Target: a lattice parameter a of 11.2389 Å for NbV3Se8 (C2/m), within 0.0300 Å, to be reached by adjusting the share of V replaced by Ta. Runs use PET-OMat-S in UPET. The settings open to us are limited to 0, 33.3, 66.7 and 100 %.

Run one is at 33.3 % and gives 11.4113 Å. The value is above the target. A single run says nothing about direction, so 0 % is tried as well and gives 11.2317 Å. The search ends with this run, as the result lies within the tolerance. By interpolation between the runs, the setting for exactly 11.2389 Å is about 1.3 %.